## Search among crystals of space group Cmmm for a given density of states near the Fermi level

Task: among 9 crystals of space group Cmmm, find one with a density of states near the Fermi level of 0.33 states/eV per atom (tolerance 0.02 states/eV per atom). Method: PBE+D3(BJ), in VASP 6.6.1, one candidate per run. The volume per atom of each candidate is known from earlier calculations:

| candidate | volume per atom (Å³) |
|---|---|
| InAuH4 | 11.720 |
| TiSiN2F2 | 10.970 |
| GaAuH4 | 10.861 |
| GaAuBr4 | 27.893 |
| OsI2Br2 | 28.498 |
| ScAuH4 | 9.197 |
| AlAuH4 | 10.175 |
| CdHgH2F2 | 14.425 |
| Co3Ni2Si3Ge2 | 11.925 |

Among crystals of space group Cmmm, a larger volume per atom has mostly gone with a higher density of states near the Fermi level in earlier results. The choice of candidate follows this trend.

First, AlAuH4. Result: 0.06 states/eV per atom. Below the target, so the choice moves to a larger volume per atom. CdHgH2F2 (14.425 Å³) gives 0.12 states/eV per atom. The result falls short of the target. Next: GaAuBr4, whose volume per atom is larger (27.893 Å³). Result: 0.19 states/eV per atom. Too low. Next candidate, larger in volume per atom: OsI2Br2 (28.498 Å³), with 0.91 states/eV per atom. Result: no crystal found. From the results so far and the rule that guided the search, the wanted crystal should have a volume per atom between 27.893 Å³ and 28.498 Å³. No untried candidate lies in this interval. Closest result: GaAuBr4, with 0.19 states/eV per atom.